### Determination of the share of P replaced by As that yields a prescribed lattice parameter b in Ta2WMoP4 (Cm)

For Ta2WMoP4 (Cm), the share of P replaced by As giving a lattice parameter b of 3.260 Å within 0.001 Å is searched for, using PBEsol as implemented in VASP 6.6.1. The settings considered here are restricted to 0, 8.33, 12.5 and 25 %.

At 0 %, a value of 3.246 Å is obtained. The first calculation used the setting at one end of the range and gave a value below the target. The search was accordingly restricted to the remaining side, where 8.33 % yielded 3.254 Å. From a straight line through the two most recent results, the target is expected at about 14.6 %. The run is made at 12.5 %, the nearest available setting, and gives 3.260 Å. The target is thus reached within the tolerance, and the search was completed after three runs.

For reference, the runs discussed above are collected in the table below in the sequence in which they were carried out.

| share replaced (%) | b (Å) |
|---|---|
| 0 | 3.246 |
| 8.33 | 3.254 |
| 12.5 | 3.260 |